For H4SeCN2 (P2_12_12), we ask which pressure gives a minimum direct gap of 2.902 eV, with a tolerance of 0.020 eV, and answer it with N12 runs in VASP 6.6.1. Before the calculations, the structures were relaxed using HSE06+D3. Runs can be performed at 0, 1, 2 and 3 GPa, but not at any intermediate setting.

Our first run is at 0 GPa and gives 3.311 eV. A value that is too high at an end setting leaves only one direction open. Moving that way, we try 2 GPa next and find 2.977 eV. We moved in the right direction but fell short, and try 3 GPa next. It gives 2.901 eV. This matches the target of 2.902 eV within the tolerance, so the search ends.